# Finding the pressure at which NbBiO4 (Cmmm) reaches the wanted change in volume per atom

Using PBEsol in GPAW, I looked for the pressure that brings the change in volume per atom of NbBiO4 (Cmmm) to −4.48 %, to within 0.30 %. Keep in mind that we can run it at 4, 8, 12 and 16 GPa, and at no other setting.

The first setting tried was 12 GPa, and it gave −6.25 %. This is below the target, but a single run doesn't show which way to move. A second run at 4 GPa gave −2.35 %.

A linear estimate from the last two runs gives about 8.4 GPa. The next run was therefore at 8 GPa, the nearest available setting, with a result of −4.41 %. That meets the target within the tolerance, so there was no need to go further. In all, the search used three runs.

Here are all the runs described above, in the order I made them.

| pressure (GPa) | change in volume (%) |
|---|---|
| 12 | −6.25 |
| 4 | −2.35 |
| 8 | −4.41 |